Among 13 crystals that contain tellurium, we look for one with a Fermi velocity of 3.3 ×10⁵ m/s, within 0.2 ×10⁵ m/s. The Fermi velocity is calculated for one candidate at a time with PW91 in FLEUR. The atomic positions and cell shapes come from an earlier relaxation with PBEsol, a different method from the one used for the values themselves. The following table shows the mean atomic mass of each candidate, a property available before the search begins.

```
candidate         mean atomic mass (u)
RhTe (NiAs type)                115.25
VTe2 (CdI2 type)                102.05
NiTe (NiAs type)                 93.15
Hg2TeSe (R-3m)                  151.94
HgTe (rock salt)                164.09
ZnTe (rock salt)                 96.49
ScTe (NiAs type)                 86.28
Cd2TeSe (P4/mmm)                107.85
InTe (rock salt)                121.21
Hg2TeSe (P4/mmm)                151.94
Zn2TeSe (R-3m)                   84.33
PdTe (NiAs type)                117.01
ZnSnTe2 (R-3m)                  109.82
```

The choice of candidates is guided by what earlier results show for crystals that contain tellurium: a higher mean atomic mass usually comes with a higher Fermi velocity.

For Hg2TeSe (P4/mmm), tried first, the Fermi velocity is 6.9 ×10⁵ m/s. This is too high, so the next candidate should have a lower mean atomic mass: VTe2, with 102.05 u. It gives 3.2 ×10⁵ m/s. This result is within the tolerance, and so this crystal is the answer to the search.